### Selection of a crystal by ionisation energy from films with (100) faces that contain sulfur

The aim was to find which of 15 films with (100) faces that contain sulfur had an ionisation energy of 5.627 eV, within 0.100 eV. The ionisation energy was calculated for one candidate at a time with r2SCAN in the unnamed code. For reference, the candidates' band gaps from earlier calculations were as follows.

```
candidate          crystal structure                     film  band gap (eV)
Ag2SnSeS2(100)                Cmc2_1                   12.2 Å            1.2
Ba6Sr5Pb4S15(100)                  –  11 Å, Pb at the surface            1.5
CsCSN(100)                      Pnma                   12.3 Å            4.8
Cu2GeSe2S(100)                Cmc2_1                   17.3 Å            0.5
Mg2ZnSe2S(100)                Cmc2_1                   18.5 Å            3.2
Sr2ZnCu2S2O2(100)             I4/mmm                    6.0 Å            0.7
Y10S2O13(100)                      –   11 Å, S at the surface            2.7
CaSO4(100)                      Cmcm                   10.5 Å            6.4
Ba6Sr5Ca4S15(100)                  –  11 Å, Ca at the surface            2.0
Cd2SeS(100)                   P4/nmm                    4.0 Å            1.2
Zn5TeSe2S2(100)                 Imm2                    8.0 Å            2.0
NaLuSeS(100)                  I4_1md                   11.2 Å            2.6
LaAgSO(100)                   P4/nmm                    8.2 Å            1.6
CdSO4(100)                    Pmn2_1                    6.5 Å            3.7
ZrSO(100)                     P4/nmm                   10.7 Å            1.9
```

Earlier results for films with (100) faces that contain sulfur showed that those with a larger band gap mostly had a higher ionisation energy. This trend guided the choice of candidates.

1. First, CdSO4(100) was calculated. Its ionisation energy came out as 7.946 eV.
2. Above target, so the search moved to a smaller band gap: Cu2GeSe2S(100) (0.5 eV) gave 4.925 eV.
3. The result lay below the target. The next candidate, Ba6Sr5Pb4S15(100), had a larger band gap (1.5 eV) and gave 4.928 eV.
4. Below target, so the search moved to a larger band gap: NaLuSeS(100) (2.6 eV) gave 5.336 eV.
5. Linear estimate of the band gap at the target: about 3.4 eV. Nearest remaining candidate: Mg2ZnSe2S(100) (3.2 eV). Result: 6.305 eV.
6. The last two results, joined by a straight line, pointed to a band gap of about 2.8 eV. Among the remaining crystals, Y10S2O13(100) was closest at 2.7 eV, giving 5.562 eV.

With this result inside the tolerance, the crystal was identified and no further candidates were examined. The search used six runs.